We look for the pressure at which Cd3Te2S (Cm) has a density of 5.53 g/cm³, within 0.01 g/cm³, and run PBE calculations in Quantum ESPRESSO 7.5 to find it. Only 0, 0.5, 1 and 2 GPa are available as settings for the runs.

The first run, at 0 GPa, gives 5.28 g/cm³. The current value is too low. Physics tells us that pressure raises the density. On that basis we pick 0.5 GPa next and get 5.35 g/cm³. The linear estimate from the last two runs points to about 1.79 GPa, so we run the nearest setting, 2 GPa, and get 5.53 g/cm³. That is within the tolerance, so no further runs are needed.

All runs from this page appear in the following table in the order in which they were made.

```
pressure (GPa),density (g/cm³)
0,5.28
0.5,5.35
2,5.53
```